## Setting the biaxial strain in the (100) plane to reach a target density in Fe2Ni9Pt (P4/mmm)

Using MACE-MPA-0 in MACE, we searched for the biaxial strain in the (100) plane at which Fe2Ni9Pt (P4/mmm) has a density of 9.79 g/cm³, within 0.02 g/cm³. Only 0, +1.5, +3 and +4.5 % are available as settings for the runs.

At +4.5 %, the result is 9.71 g/cm³. The current result is too low. Because stretching a crystal usually lowers its density, the search moved to +3 %, which gave 9.79 g/cm³. This is within the tolerance, and the search ends.